# Finding the biaxial strain in the (0001) plane at which AlInO3 (P6_3/mmc) reaches a target density

The goal is a density of 5.74 g/cm³ for AlInO3 (P6_3/mmc), within 0.01 g/cm³, by adjusting the biaxial strain in the (0001) plane. The runs below were done with PBEsol in VASP 6.6.1. Of all the settings one might want, only -0.5, 0, +0.5 and +1 % can actually be computed.

The first calculation is at 0 % and yields 5.77 g/cm³.
The value so far is too high. Since stretching a crystal usually lowers its density, the next setting to try is +1 %, which gives 5.70 g/cm³.
Fitting a straight line to the last two runs gives roughly +0.43 %. Taking the nearest available setting, +0.5 %, the result is 5.74 g/cm³.
That falls within the tolerance around the target, which ends the search.